# CuInS2 (I-42d): finding the biaxial strain in the (001) plane that gives the wanted density

At which biaxial strain in the (001) plane does the density of CuInS2 (I-42d) come to 4.680 g/cm³, within 0.006 g/cm³? We run N12-SX calculations in VASP 6.6.1 to find out. We restrict the search to 0, +1, +2 and +3 %, since the setup allows runs at these settings only.

We begin with a run at +3 %, which gives 4.627 g/cm³. The last run leaves the value too low. It is known that stretching a crystal usually lowers its density. Accordingly, the next run takes +1 %, giving 4.693 g/cm³. The next run, at +2 %, lies between +1 % and +3 %, whose results enclose the target. It gives 4.662 g/cm³. No setting meets the tolerance. The neighbouring settings +1 % and +2 % bracket 4.680 g/cm³, and +1 % comes closest with 4.693 g/cm³. Interpolating linearly between them puts the target at about +1.4 %.